Finding a target defect formation energy among titanium vacancies

Task: which of 15 titanium vacancies has a defect formation energy of 14.37 eV, within 0.30 eV? We calculate the defect formation energy with MACE-MPA-0 in MACE, one candidate at a time. The table below shows the outward shift of the neighbours for each candidate. These values come from earlier calculations.

| candidate | crystal structure | defect | mean outward shift of neighbours (Å) |
|---|---|---|---|
| Zr2TiN3 | P-3m1 | Ti vacancy, cell of 23 atoms | 0.1 |
| ZrTi5N6 | C2/m | Ti vacancy (site 2 of 3), cell of 35 atoms | 0.1 |
| Ti3TaSi4 | Pmmm | Ti vacancy (site 3 of 3), cell of 31 atoms | -0.1 |
| ZrHfTi2O8 | Cmm2 | Ti vacancy (site 1 of 2), cell of 23 atoms | 0.3 |
| TiZn | CsCl type | Ti vacancy, cell of 31 atoms | -0.2 |
| ZrTiSi4 | Amm2 | Ti vacancy, cell of 29 atoms | -0.1 |
| Hf2Ti3C2N3 | R3m | Ti vacancy (site 3 of 3), cell of 39 atoms | 0.1 |
| Ti2VCN2 | P3m1 | Ti vacancy (next to 6 N), cell of 23 atoms | 0.1 |
| Ti4H5 | P-42m | Ti vacancy, cell of 35 atoms | -0.1 |
| ZrHfTiN3 | P3m1 | Ti vacancy, cell of 23 atoms | 0.1 |
| ZrTiAl2Sb2 | F222 | Ti vacancy, cell of 35 atoms | 0.0 |
| TiNbB4 | P6/mmm | Ti vacancy, cell of 23 atoms | 0.0 |
| La4Ti5Te3O24 | P1 | Ti vacancy (site 1 of 5), cell of 35 atoms | 0.2 |
| HfTiC2 | R-3m | Ti vacancy, cell of 27 atoms | 0.1 |
| HfTi6N7 | C2/m | Ti vacancy (site 2 of 3), cell of 27 atoms | 0.1 |

We use a trend from earlier results. In titanium vacancies, a larger outward shift of the neighbours usually comes with a higher defect formation energy.

The search begins with the Ti vacancy in La4Ti5Te3O24, which gives 9.94 eV. The result is too low, so we go to a larger outward shift of the neighbours. The next candidate is the Ti vacancy in ZrHfTi2O8 (outward shift of the neighbours 0.3 Å). We get 14.36 eV. So this crystal is the one we wanted. We stop.